At which biaxial strain in the (100) plane does the in-plane stress of MoSeS (C2/m) reach −2.72 GPa, within 0.50 GPa? Calculations with r2SCAN+D3(BJ) in VASP answer this. The available settings are limited to -2, -1, +1 and +2 %.

First run at −2 %: −5.48 GPa.

The value so far is too low. Since more stretching needs more tensile stress, the next run uses −1 %, which gives −2.64 GPa.

That is close enough to the target, so the search stops here.

Between the runs, −2.72 GPa is reached at about −1.03 % by interpolation.